Search over biaxial strain in the (11-20) plane for a chosen mean nearest-neighbour distance of Hf2VN3 (P-3m1)

The task is to find the biaxial strain in the (11-20) plane at which the mean nearest-neighbour distance of Hf2VN3 (P-3m1) reaches 2.1627 Å, within 0.0020 Å. Calculations with MACE-MPA-0 in MACE 0.3.16 answer this. Calculations are available only at -2.4, -1.2, 0, +1.2 and +2.4 %.

At 0 %, the first run gives 2.1830 Å. A result that is too high calls for a change of setting. The change is chosen because stretching a crystal usually moves its atoms apart. -1.2 % is taken next. It yields 2.1617 Å.

The tolerance is met. The search took two runs in total. By interpolation, the setting for exactly 2.1627 Å is about -1.14 %.